The biaxial strain in the (0001) plane that gives Zr2CN (R-3m) a chosen volume per atom

At which biaxial strain in the (0001) plane does the volume per atom of Zr2CN (R-3m) reach 12.02 Å³? A deviation of 0.02 Å³ is allowed. The runs use PET-OMAD-S in UPET 0.3.1. The settings at which a calculation may be performed are restricted to -1.5, -0.75, 0, +0.75 and +1.5 %.

A first calculation at 0 % gives 12.25 Å³.

So far the result was too high. It is known that stretching a crystal usually gives it more volume. That pointed to −1.5 % as the next setting. The run gave 12.02 Å³.

The target is met within the tolerance. That ends the search after two runs.